Solution: choosing the strain along [11-20] under uniaxial stress that gives NaNO3 (R-3c) its wanted transverse strain

For NaNO3 (R-3c), find the strain along [11-20] under uniaxial stress at which the transverse strain comes to 0.316 % within 0.040 %. Each run is a calculation with r2SCAN in VASP. Results can be obtained for -1, -0.5, +0.5 and +1 %, and for no other settings.

Run one is made at −0.5 % and gives 0.192 %. Known from physics: a crystal that is stretched in one direction usually shrinks across it. With the current value too low, the search moves to −1 % and obtains 0.397 %. Conclusion: no setting meets the target. −1 % and −0.5 % are neighbours, and the target of 0.316 % falls between their results without either coming within the tolerance. Closest is −1 % at 0.397 %, and linear interpolation puts the target near −0.80 %.